The target is a Fermi velocity of 5.145 ×10⁵ m/s for WMoN2 (Pmm2), with an accepted deviation of 0.020 ×10⁵ m/s. The required biaxial strain in the (001) plane is found from a series of PBE calculations in the unnamed plane-wave code. Runs are restricted to the settings 0, +1, +2 and +3 %.

The search is started at +3 %, where 5.052 ×10⁵ m/s is found. With the first run made at a limit of the range and its value too low, settings on only one side are left for consideration. +2 % is selected next. The result is 5.157 ×10⁵ m/s. With this result inside the tolerance, the search is complete after two runs.